Screening crystals of 5 elements by their band gap

We are looking for a crystal among 17 crystals of 5 elements whose band gap is 3.478 eV to within 0.100 eV. The band gap is calculated for one candidate after another, using PBE in GPAW. Keep in mind that a different method, PBEsol, was used to relax the crystal structures before these calculations were done. Here are the candidates with their mean atomic mass, which is known in advance.

```
candidate	mean atomic mass (u)
NaLiTaNbO6 (R3)	39.98
Zr2Hf2TeSe3S4 (P1)	86.02
Ba3SrMg2P3Cl3 (Cm)	62.29
YSc4AlGaN7 (Cm)	33.11
MgAlGa3CdO8 (R3m)	35.78
Mg3CdSiSnO8 (R3m)	32.87
Li4Ti2SiGeO10 (P-4m2)	21.34
HfTiNbWN4 (P2/m)	69.89
Hf3WMo2C3N3 (P31m)	82.44
MgCdGeSnO6 (R3)	42.40
LaYCo4Au4As4 (Pm)	110.79
BaSrTiSnO6 (I-4)	48.75
RbKY2Cd2As4 (Cm)	82.69
NaGaSiGeO6 (C2)	28.94
Sc2Al2GaInN6 (C2)	34.37
Cd4Si2GeSnN8 (P1)	50.58
Hf4Si4P2ICl (I4mm)	87.55
```

To choose among the candidates, we relied on a trend seen in earlier results for crystals of 5 elements: a higher mean atomic mass mostly goes with a smaller band gap. Our first choice is LaYCo4Au4As4, with a calculated band gap of 0.000 eV. We need to bring the value up, so the next crystal should have a lower mean atomic mass. We pick MgCdGeSnO6 (42.40 u) and get 1.997 eV. That is too low. The next candidate should have a lower mean atomic mass, so we choose Li4Ti2SiGeO10, with 21.34 u, and obtain 3.526 eV. That matches the target of 3.478 eV, and so this crystal is the one sought. The search took three runs in total.